At which pressure does the volume per atom of Ta2Nb3N5 (C2/m) come to 10.63 Å³, within 0.01 Å³? I used r2SCAN calculations in VASP 6.6.1 to find out. My runs can be set up at 0, 2, 4 and 8 GPa and nowhere else.

A first calculation at 0 GPa gives 10.76 Å³. So far the value is too high. Since pressure lowers the volume per atom, I moved to 2 GPa, which gives 10.70 Å³.

A straight line through the last two runs reaches the target at about 4.3 GPa. The nearest setting available is 4 GPa, which gives 10.63 Å³. With this result the search is finished, after three runs in total.

All runs are collected in the following table in the order in which they were carried out.

\begin{tabular}{lr}
\hline
pressure (GPa) & volume per atom (Å³) \\
\hline
0 & 10.76 \\
2 & 10.70 \\
4 & 10.63 \\
\hline
\end{tabular}